Task: among 11 crystals that contain caesium, identify one whose minimum direct gap is 7.558 eV to within 0.300 eV. The minimum direct gap is obtained with GLLB-SC calculations in GPAW 26.7.0, one crystal at a time. The crystal structures had previously been relaxed with r2SCAN. The candidates are listed below with their mean atomic mass, which is known beforehand.

```
candidate          structure  mean atomic mass (u)
CsMgBr3             P6_3/mmc                 79.39
CsGeI3      cubic perovskite                117.25
Cs2AgSbBr6             Fm-3m                 97.49
Cs2KAsI6               Fm-3m                114.12
Cs2TeI6                Fm-3m                128.31
CsCl               rock salt                 84.18
Cs4As3Cl3                 Cm                 86.28
CsMgCl3             P6_3/mmc                 52.71
CsSnI3      cubic perovskite                126.46
Cs2Se3                Cmc2_1                100.55
CsMgI3              P6_3/mmc                107.58
```

For crystals that contain caesium, earlier results show the minimum direct gap is mostly smaller where the mean atomic mass is higher. That points the way.

Starting with CsMgI3, the calculated minimum direct gap is 5.892 eV.

Since the value falls short of the target, we choose a lower mean atomic mass: Cs2AgSbBr6 (97.49 u), which gives 2.645 eV.

For Cs2AgSbBr6 the value moved the wrong way, so the mean atomic mass is clearly not the only factor. The search carries on. Since the value falls short of the target, we choose a lower mean atomic mass: CsMgCl3 (52.71 u), which gives 9.434 eV.

Above target, so the next candidate has a higher mean atomic mass. This is CsMgBr3, at 79.39 u, giving 7.574 eV.

This crystal therefore meets the requirement, which ends the search.